A search through crystals of space group P4/mmm for a wanted value of maximum zone-centre phonon frequency without LO shift

Calculations with SevenNet-0 in SevenNet, one candidate at a time, are used to find which of 11 crystals of space group P4/mmm has a maximum zone-centre phonon frequency without LO shift of 266.69 cm⁻¹, within 30.00 cm⁻¹.

For each candidate, the mean atomic mass is known in advance. It is listed here.

| candidate | mean atomic mass (u) |
|---|---|
| BaNaNb2O6 | 44.2 |
| SrTiSnPbO6 | 55.7 |
| MnFeNi6 | 57.9 |
| ScZn2Ge | 62.1 |
| Li2TaNbO6 | 38.4 |
| CsRbPb2Br6 | 111.2 |
| HfSn3O6 | 63.1 |
| HfVGe2 | 93.7 |
| Sr2TiNbO6 | 41.2 |
| YHF2 | 32.0 |
| HfWO4 | 71.1 |

We can be guided by a trend seen before in crystals of space group P4/mmm: those with a higher mean atomic mass mostly have a lower maximum zone-centre phonon frequency without LO shift. Our first choice is YHF2, which gives 1830.27 cm⁻¹. We are above the target, so we move to CsRbPb2Br6, with a higher mean atomic mass of 111.2 u. Its result is 154.25 cm⁻¹. This is too low, so we turn to a crystal with a lower mean atomic mass: HfVGe2, with 93.7 u. It gives 266.85 cm⁻¹. That matches the target of 266.69 cm⁻¹, and the search is complete.